At what biaxial strain in the (001) plane does the birefringence of MgTaNbO6 (P4_2nm) reach 0.0975, to within 0.0005? This is answered with a series of PBEsol calculations in VASP 6.6.1. No intermediate settings are available, as runs are limited to 0, +0.75, +1.5 and +2.25 %.

A first calculation at +0.75 % returns 0.1008. Since the value is too high and one run gives no sense of direction, 0 % is tried next. The result is 0.1045. A straight line through the last two runs reaches the target at about +1.42 %. The nearest available setting is +1.5 %, which gives 0.0976. With 0.0976 at +1.5 %, the target of 0.0975 is met and the search stops after three runs.